Here I look among 12 elemental crystals for one with a maximum zone-centre phonon frequency without LO shift of 227.05 cm⁻¹ within 6.00 cm⁻¹, calculating each candidate in turn with PET-OMat-S in UPET 0.3.1. From earlier calculations, the candidates have the following mean nearest-neighbour distances.

| candidate | mean nearest-neighbour distance (Å) |
|---|---|
| Ta (hcp) | 2.9027 |
| Hf (P6/mmm) | 2.9527 |
| Zr (P6/mmm) | 2.9926 |
| Ge (hcp) | 3.0051 |
| Se (P3_121) | 2.4026 |
| Ge (C2/m) | 2.4801 |
| Co (P6_3/mmc) | 2.4771 |
| Ge (I4_1/amd) | 2.6565 |
| Bi (P4/nmm) | 3.2805 |
| Pd (P6_3/mmc) | 2.7834 |
| Sb (R-3m) | 2.9502 |
| Sn (diamond) | 2.8814 |

In earlier results for elemental crystals, the maximum zone-centre phonon frequency without LO shift is mostly lower when the mean nearest-neighbour distance is larger. This tells me which candidate to try. My first choice is Zr, which gives 141.47 cm⁻¹. Since that falls short, I pick Ge (I4_1/amd), with the smaller mean nearest-neighbour distance of 2.6565 Å. Its result is 160.76 cm⁻¹. The result is below the target. Next I try Se, whose mean nearest-neighbour distance is smaller (2.4026 Å), and obtain 226.64 cm⁻¹. That matches the target of 227.05 cm⁻¹ within the tolerance, so I stop here.